Finding a crystal with a chosen ionisation energy among films that contain scandium

The ionisation energy of 10 films that contain scandium is to be calculated with PBE in Quantum ESPRESSO 7.5, one candidate at a time, until one meets 5.371 eV within 0.060 eV.

The band gap of each candidate is known from earlier calculations and is listed in the following table.

| candidate | crystal structure | film | band gap (eV) |
|---|---|---|---|
| KScTeS(11-20) | R3m | 6.1 Å | 1.109 |
| Sc2GaN3(010) | Immm | 4.5 Å | 1.377 |
| Sc5AlN6(100) | C2/m | 14.1 Å | 0.218 |
| Sc2InN3(001) | Immm | 9.7 Å | 0.775 |
| ScAlInN3(11-20) | P3m1 | 9.4 Å | 0.374 |
| LuScBiSb(11-20) | R3m | 4.3 Å | 0.505 |
| ScAlGaN3(11-20) | P3m1 | 4.6 Å | 0.446 |
| Sc2O3(0001) | R-3c | 7.2 Å | 4.804 |
| ScAl3N4(010) | Cm | 4.8 Å | 1.918 |
| Sc3In2N5(110) | I4/mmm | 6.9 Å | 0.670 |

Among films that contain scandium, a larger band gap has mostly gone with a higher ionisation energy in earlier results, which helped direct the search.

The first candidate is Sc5AlN6(100), whose ionisation energy comes out as 3.167 eV.

This is too low, so a crystal with a larger band gap comes next: ScAl3N4(010), whose band gap is 1.918 eV. It gives 4.790 eV.

Since the result lies below the target, we turn to a crystal with a larger band gap, namely Sc2O3(0001) (4.804 eV), which yields 8.258 eV.

Taken together, the results so far and the rule that guided the search place the wanted crystal at a band gap between 1.918 eV and 4.804 eV, yet none of the candidates still untried falls in that interval. The closest result came from ScAl3N4(010), at 4.790 eV, and the search ends here after three runs.